The lattice parameter c of YTaO4 (P-4m2) is to be brought to 5.3237 Å (tolerance 0.0060 Å) by varying the pressure. Each run uses PBE in GPAW. Only the following settings are open for runs: 0, 3, 6 and 9 GPa.

Starting at 0 GPa, the result is 5.4116 Å. The value is too high. Pressure usually shortens the lattice parameters, so the search moves to 6 GPa, which gives 5.3205 Å. The target was 5.3237 Å, and this result is within tolerance. Done. The interpolated setting for exactly 5.3237 Å is about 5.79 GPa.